Among 13 crystals that contain aluminium, which one has a band gap of 0.71 eV to within 0.10 eV? I find out by calculating candidates one by one with PBE+D3(BJ), in SIESTA. I list the formation energy of each candidate as found in earlier calculations.

| candidate | structure | formation energy (eV/atom) |
|---|---|---|
| Al2CS | P3m1 | -0.52 |
| AlGa9In2Se12 | P31m | -0.57 |
| Al7SbAs2P4 | Cm | -0.45 |
| Al3In3Se4S2 | Cm | -0.65 |
| LiAlSi2N4 | I-4 | -1.41 |
| Al2In3As3P2 | R3m | -0.28 |
| AlGa3In2P6 | P3m1 | -0.32 |
| Al2In3Sb2As3 | R3m | -0.15 |
| Al2CuAgSe4 | I-4 | -0.53 |
| AlInAs2 | F-43m | -0.30 |
| Zn2Al3GaO8 | R-3m | -2.49 |
| AlGaIn2Sb2As2 | Pmm2 | -0.14 |
| AlIn7P8 | P-42m | -0.24 |

In earlier results for crystals that contain aluminium, crystals with a higher formation energy mostly had a smaller band gap. I rely on this when picking the next candidate.

A first calculation, for Al3In3Se4S2, gives a band gap of 1.07 eV.

That is too high, so I turn to a crystal with a higher formation energy: Al7SbAs2P4, whose formation energy is -0.45 eV/atom. It gives 0.73 eV.

So this is the crystal the search was meant to find.